Determination of the biaxial strain in the (0001) plane yielding a specified minimum direct gap for SrAlSiH (P3m1)

A minimum direct gap of 1.64 eV, within 0.01 eV, was sought for SrAlSiH (P3m1) by varying the biaxial strain in the (0001) plane. All runs were performed with r2SCAN in VASP 6.6.1. The settings available for the runs are limited to -2.25, -1.5, -0.75 and 0 %.

Initially, a value of 1.50 eV was obtained at 0 %.

Since the first run, at the outermost setting, gave too low a value, only one direction was left open. Accordingly, -1.5 % was examined next, and 1.60 eV was obtained.

According to a straight line through the two latest results, the target lies at about -2.10 %. At -2.25 %, the nearest possible setting, 1.64 eV was obtained.

With this, the target was reached to within the tolerance after three runs in total.